Calculations with PBEsol in GPAW 26.7.0 are used to find the share of Al replaced by Sn at which AlAs (zinc blende) has a lattice parameter a of 5.717 Å, to within 0.006 Å. At settings other than 0, 6.25, 12.5 and 25 %, no runs could be done.

The search begins at 25 %, and the result there is 5.812 Å. With the first run at the limit of the range and its value too high, only the settings on the far side were left to try. 6.25 % came next and gave 5.715 Å. The difference from the target is within the tolerance, and the search was complete after two runs.